## Looking through crystals that contain cadmium for the right volume per atom

The task is to pick out, from 12 crystals that contain cadmium, one with a volume per atom of 17.4 Å³ within 0.6 Å³. The candidates are calculated singly with PBEsol in the unnamed plane-wave code.

For guidance we have the mean atomic mass of all candidates, as follows:

| candidate | mean atomic mass (u) |
|---|---|
| MgCd5SeS5 (P31m) | 68.80 |
| CdS (NiAs type) | 72.23 |
| Cd5Te3Se2 (I-4m2) | 110.28 |
| Zn2CdHgS4 (Pm) | 71.50 |
| Ti3CdC (Pm-3m) | 53.60 |
| CdSi4 (Fmmm) | 44.95 |
| Cd2SeO (P-4m2) | 79.95 |
| Cd2SeS (Cm) | 83.96 |
| Mg3CdTe4 (Pm) | 86.97 |
| LuCdGe (P6_3mc) | 120.00 |
| CsCdF3 (cubic perovskite) | 60.46 |
| CdHgTeSe (Pmm2) | 129.89 |

For crystals that contain cadmium, past results suggest that a larger volume per atom usually comes with a higher mean atomic mass. We pick candidates with that in mind. The search opens with Ti3CdC. Its volume per atom is 14.7 Å³. The value is too low, so we went for MgCd5SeS5, which has a higher mean atomic mass of 68.80 u. It gives 24.9 Å³. A straight line through the last two results puts the target at a mean atomic mass of about 57.62 u. Of the candidates left, CsCdF3 comes closest, with 60.46 u, and it gives 17.8 Å³. So this is the crystal we were looking for, and the search ends after three runs.